Problem: at which biaxial strain in the (0001) plane does the volume per atom of MgCdS2 (R-3m) reach 19.164 Å³, within 0.040 Å³? We answer this with PBE calculations in VASP. Calculations are available only at the following settings: -1.5, -0.75, 0, +0.75 and +1.5 %.

To start, we try 0 %, which gives 19.364 Å³.
Physics tells us that stretching a crystal usually gives it more volume. With the current value too high, the search moves to -1.5 %, which gives 18.994 Å³.
Fitting a straight line to the last two results puts the target at roughly -0.81 %. Running at -0.75 %, the nearest setting, gives 19.179 Å³.
Since this result is within the tolerance of the target, no further run is needed.

The table below lists every run described above, in the order in which it was made.

| strain (%) | volume per atom (Å³) |
|---|---|
| 0 | 19.364 |
| -1.5 | 18.994 |
| -0.75 | 19.179 |